The question here is which biaxial strain in the (0001) plane gives Na2BiSbO6 (R3) a minimum direct gap of 4.08 eV, within 0.01 eV. We calculate the minimum direct gap with PBE0@PBE, using GPAW. Before these calculations, we relax the crystal structures with r2SCAN. Only the settings -1, -0.5, 0, +0.5 and +1 % are open to us for calculations.

At 0 %, our first run yields 4.01 eV. Because the result is too low and one run gives no direction, we add a run at +0.5 %, which yields 3.94 eV. Drawing a straight line through the last two results, we place the target at about -0.50 %. At -0.5 %, the nearest setting we can use, the result is 4.08 eV. This meets the target of 4.08 eV within the tolerance, and the search finishes after three runs.

To keep track of the steps, the table below sets out every run in the order in which it happens.

| strain (%) | minimum direct gap (eV) |
|---|---|
| 0 | 4.01 |
| 0.5 | 3.94 |
| -0.5 | 4.08 |